**Dependence of the minimum direct gap of Al2GaIn2P5 (R3m) on strain along [1-100] under uniaxial stress**

The strain along [1-100] under uniaxial stress is sought at which Al2GaIn2P5 (R3m) has a minimum direct gap of 0.924 eV, with a tolerance of 0.010 eV. Calculations with PBEsol in VASP decide the question. Only the settings 0, +1.2, +2.4 and +3.6 % can be computed.

Run 1: at 0 %, result 1.104 eV. With +2.4 %, the next run gives 0.924 eV. This setting was chosen because the first run, made at the outermost available setting, gave a value above the target, which leaves settings on one side only. The tolerance is met, and no further runs are needed. The search took two runs.